The mean nearest-neighbour distance of SnSeS (P3m1) as a function of biaxial strain in the (0001) plane

At which biaxial strain in the (0001) plane does the mean nearest-neighbour distance of SnSeS (P3m1) reach 2.636 Å, within 0.002 Å? This is answered here by calculations with PET-OMat-S+D3(BJ) in UPET 0.3.1. For reference, the available settings are -1.6, -0.8, 0, +0.8 and +1.6 %, and no others.

At +1.6 %, the first calculation yields 2.661 Å. It is known that stretching a crystal usually moves its atoms apart. With the current value too high, the next setting to try is 0 %, which yields 2.645 Å. The last two points define a straight line that meets the target at about -0.90 %. At -0.8 %, the closest available setting, the value is 2.635 Å. After three runs, the answer is -0.8 %, where the value is 2.635 Å, in agreement with the target of 2.636 Å.